Crystals of space group R3m with a target maximum zone-centre phonon frequency without LO shift: a computational search

A crystal with a maximum zone-centre phonon frequency without LO shift of 142.89 cm⁻¹ within 20.00 cm⁻¹ is sought among 16 crystals of space group R3m. The calculations, performed one candidate at a time, employ PET-OMat-S+D3(BJ) in UPET 0.3.1.

For each candidate, the bulk modulus has been determined in earlier calculations. These values are collected below.

```
candidate    bulk modulus (GPa)
Mg2PI                        28
ZnSnSe2                      28
Y2Ni2SiTe                   100
HfSiC2                      167
HgPbTe2                      20
Bi2Sb2Se3S3                  34
BiSb3S6                      36
Al2TeSe                      27
MoTeS                        71
TiSiC2                      181
Zn3Cd2SeS4                   64
Zn3BeSeS3                    77
Mg2AsI                       26
AlGa2In2P5                   75
YScN2                       127
Ti2GaNi2P                   156
```

Among crystals of space group R3m, previous calculations indicate that a higher bulk modulus generally accompanies a higher maximum zone-centre phonon frequency without LO shift, and the selection is made accordingly. The first candidate is AlGa2In2P5, with a calculated maximum zone-centre phonon frequency without LO shift of 444.80 cm⁻¹. The value lies above the target. The next candidate, HgPbTe2, has a lower bulk modulus of 20 GPa and gives 135.89 cm⁻¹. This identifies the crystal sought, and no further candidates need to be examined.